Finding the pressure at which BN (zinc blende) reaches a target lattice thermal conductivity at 300 K

Calculations with PBEsol in Quantum ESPRESSO are used to determine the pressure at which the lattice thermal conductivity at 300 K of BN (zinc blende) equals 1025 W/(m K), within a tolerance of 10 W/(m K). Only the settings 0, 4, 8, 12 and 16 GPa can be used in the calculations.

We begin at 0 GPa and obtain 872 W/(m K). An extreme setting was tried first. Its result falls short of the target, which leaves settings on one side only. Next: 8 GPa, with 975 W/(m K). The last two runs suggest, by a linear estimate, a setting of about 11.9 GPa. The closest one available is 12 GPa, and it yields 1028 W/(m K). The result falls within the tolerance, and the search stops after three runs.